This search examines 8 crystals that contain gallium for a band gap of 1.5 eV, with a tolerance of 0.1 eV. Each candidate is calculated individually with RS-DDH, using VASP. Prior to these calculations, all structures were relaxed with HSE06. The following table gives the known mean atomic mass for every candidate.

```
candidate    structure  mean atomic mass (u)
AlGaIn3P5       C222_1                 59.60
Al3GaIn6P10         C2                 57.47
Al2GaCu3S6        C2/m                 42.22
AlGa2Cu3S6        C2/m                 45.79
AgGaS2           I-42d                 60.43
Ga2In3P5         I-4m2                 63.88
Al3GaP4           Amm2                 34.32
AlGa3In6P10         C2                 61.74
```

Among crystals that contain gallium, a higher mean atomic mass has in earlier results mostly gone with a smaller band gap, and the selection is guided accordingly.

Starting with Al2GaCu3S6, one obtains a band gap of 2.3 eV. This is too high, so a crystal with a higher mean atomic mass is taken next. The choice is Ga2In3P5, with a mean atomic mass of 63.88 u, and it gives 1.5 eV. This result matches the target within the tolerance, so the crystal is the one being looked for. The search required two runs.